Which of 11 crystals that contain germanium has a shear modulus of 82.6 GPa, within 5.0 GPa? The candidates were calculated one at a time with PET-MAD-S 1.6 in UPET to answer this.

The table below lists the volume per atom of each candidate, as known from earlier calculations.

```
candidate         volume per atom (Å³)
Si8Ge6SnPb5 (Pm)                26.733
TiVGe2 (Pmmm)                   15.090
W2MoSi5Ge (Fmm2)                13.583
Ta2GeSnC2 (P3m1)                17.052
Si2Ge3C5 (Cm)                   11.411
Cu2GeSe2S (Imm2)                20.487
Cd2SiGeN4 (P3m1)                12.843
Si12Ge3Sn (R3m)                 21.435
Mg2GeSnP4 (I-4)                 23.663
LiAgGeS3 (P2_1)                 21.394
RuMoGe (P-6m2)                  14.563
```

Since earlier results for crystals that contain germanium mostly pair a larger volume per atom with a lower shear modulus, candidates were chosen with this in mind.

The search begins with TiVGe2, which gives a shear modulus of 48.8 GPa. Since the result lies below the target, the next candidate has a smaller volume per atom. It is Si2Ge3C5, at 11.411 Å³, and it gives 151.7 GPa. A linear estimate from the two latest results places the target near a volume per atom of 13.882 Å³, so W2MoSi5Ge, whose volume per atom of 13.583 Å³ is the closest among those remaining, is next. It gives 165.1 GPa. The value for W2MoSi5Ge runs counter to the rule of thumb and moves away from the target, so the volume per atom alone does not settle the matter, and the search continues. Since the result lies above the target, the next candidate has a larger volume per atom. It is RuMoGe, at 14.563 Å³, and it gives 81.9 GPa. This crystal meets the target within the tolerance and ends the search.